The volume per atom across crystals of two elements: looking for a given value

This section searches 13 crystals of two elements for one with a volume per atom of 16.6 Å³. A deviation of 1.0 Å³ is allowed. Each candidate is calculated separately with PBE in VASP 6.6.1. Each candidate has a known mean atomic mass. These values are given below.

```
candidate    structure  mean atomic mass (u)
KH2               R-3m                  13.7
SiB          rock salt                  19.4
Sn3H             Fm-3m                  89.3
Au2Ge      cubic Laves                 155.5
BiTe4            Im-3m                 143.9
NaRu           WC type                  62.0
KAs3            I4/mmm                  66.0
Dy2H          P6_3/mmc                 108.7
MnPt2            P-6m2                 148.4
BP2              P-3m1                  24.3
Ba2Br             R-3m                 118.2
Pb4H             P-3m1                 166.0
B3N2            P4/mbm                  12.1
```

The choice of candidate follows earlier results. For crystals of two elements, the mean atomic mass and the volume per atom mostly rise together.

The first candidate is Au2Ge. Its volume per atom comes out as 20.1 Å³.

The value lies above the target. A crystal with a lower mean atomic mass is therefore next. This is BiTe4, at 143.9 u. The result is 37.9 Å³.

For BiTe4, the value went further from the target. This does not fit the rule of thumb. The mean atomic mass alone does not decide the result. I continued the search. Since the value is too high, the search moves to a lower mean atomic mass. The next candidate is SiB, with 19.4 u. It gives 10.1 Å³.

From the last two results, a straight line points to a mean atomic mass near 48.5 u. Among those left, NaRu has the closest value, 62.0 u. The calculation gives 16.6 Å³.

This crystal meets the target. No further candidates need to be checked.